The runs below search 15 crystals that contain oxygen for one with a shear modulus of 41.18 GPa, within 3.00 GPa. Candidates are taken in turn, and each is calculated with SevenNet-l3i5 in SevenNet. The table below shows the volume per atom of every candidate, as known from earlier calculations.

```
candidate         structure  volume per atom (Å³)
InFeO3                  R3c                  11.8
KNaTaNbO6                R3                  13.1
Zn5CuO6                P3m1                  12.3
HfRuSn2O6              C2/m                  13.1
InCoO3     cubic perovskite                  10.2
Mg2ZnSiO5              Cmme                  10.8
CaSc2SnO6               R-3                  13.6
BSbO4              I4_1/amd                   9.3
CdSnO3                 C2/m                  14.3
GaBiO4               P3_121                  17.1
TiIrO4               P2_1/c                  10.9
Hf3TiO8                Immm                  12.2
Ba2HfPbO6              I4/m                  15.6
LaYScAlO6                R3                  12.1
LiAu3O2                R-3m                  16.3
```

Since earlier results for crystals that contain oxygen show that those with a larger volume per atom mostly have a lower shear modulus, the volume per atom served as a guide in choosing the next candidate. The search begins with BSbO4, and the calculation gives 115.61 GPa. That result is too high, so the next candidate is a crystal with a larger volume per atom: CdSnO3, whose volume per atom is 14.3 Å³. It gives 24.93 GPa. A straight line through the last two results puts the target at a volume per atom of about 13.4 Å³. Of the candidates left, CaSc2SnO6 comes closest, with 13.6 Å³, and gives 65.09 GPa. The search therefore closed without finding a suitable crystal. Both the rule that guided it and the values obtained so far suggest a volume per atom between 13.6 Å³ and 14.3 Å³, yet none of the candidates still untried lies within those bounds. The value for CdSnO3, 24.93 GPa, was the closest one reached.